We seek the thickness of a film with (100) faces at which the mean nearest-neighbour distance of RuB2 (Pmmn) equals 1.8502 Å to within 0.0030 Å. The calculations use PET-OMat-S as implemented in UPET 0.3.1. Runs are limited to 5.7, 8.5, 11.4 and 14.2 Å, and no intermediate settings are available.

Starting at 14.2 Å, we obtain 1.9048 Å. A value that is too high at the outermost setting leaves only one direction for the search. The next run therefore used 11.4 Å, and the value obtained was 1.8967 Å.

The change was in the right direction but too small, so we move further to 5.7 Å and obtain 1.8496 Å. The result is within the tolerance of the target value, so no further runs are needed.